For Al4GaInN6 (P3m1), the biaxial strain in the (10-10) plane is sought that gives an effective hole mass of 0.741 mₑ, with a tolerance of 0.004 mₑ. All runs use LDA in VASP. Only the settings 0, +1, +2 and +3 % are available for the calculations.

The first run is made at 0 % and gives 0.793 mₑ. The first run used an end setting of the range and its result was too high, so only settings on one side remain. The next is +2 %, which gives 0.740 mₑ.

That lies within the tolerance, and no further runs are needed. Interpolation between runs: exactly 0.741 mₑ at about +1.96 %.